Using PET-OMat-S in UPET, we search for the biaxial strain in the (001) plane at which the volume per atom of Ru5Mo3 (Pmm2) equals 14.770 Å³ to within 0.050 Å³. The calculations, however, can be carried out only at -3, -1.5, 0, +1.5 and +3 %, so any answer has to come from among these settings.

Our first run is made at 0 % and returns 14.504 Å³.
We know that stretching a crystal usually gives it more volume. With the current value too low, this points us toward +1.5 %, and the run there gives 14.761 Å³.
That falls within the tolerance, so no further runs are needed, and the search is complete after two runs.